The question is this. At which thickness of a film with (11-20) faces does the band gap of MgHgTeSe (R3m) reach 1.63 eV, within 0.01 eV? We answer it with calculations using PBE+D3(BJ) in SIESTA 5.4.2. The crystal structures were relaxed beforehand with PBE, a different method from the one used for these values. The choice is restricted. Runs are possible at 6.7, 9, 11.2 and 13.5 Å, and not at values in between.

The search begins at 13.5 Å, and this run gives 1.21 eV. The opening run, at one extreme of the settings, fell short of the target. Because of this, only settings on one side are left. We try 11.2 Å next and obtain 1.35 eV. The last step went the right way but not far enough. The next run goes further, to 9 Å, and gives 1.64 eV. This is within the tolerance of the target, so the search ends after three runs.